Among 10 crystals with the zinc-blende structure, I looked for one with a band gap of 1.58 eV to within 0.10 eV, running r2SCAN in GPAW on one candidate after the other. All geometries come from an earlier relaxation with PBEsol. The mean atomic mass is already known for every candidate and is listed below.

| candidate | mean atomic mass (u) |
|---|---|
| CdS | 72.2 |
| CuCl | 49.5 |
| BAs | 42.9 |
| MoC | 54.0 |
| MgO | 20.2 |
| AlSb | 74.4 |
| SnP | 74.8 |
| ZnSe | 72.2 |
| BeSe | 44.0 |
| PtSi | 111.6 |

The choice follows a trend seen in earlier results for crystals with the zinc-blende structure: those with a higher mean atomic mass mostly have a smaller band gap. First up is BeSe. Its band gap comes out at 3.09 eV. Too high. The next candidate is CdS, whose mean atomic mass is higher at 72.2 u, and it gives 1.56 eV. This is close enough to 1.58 eV, and the search ends here after two runs.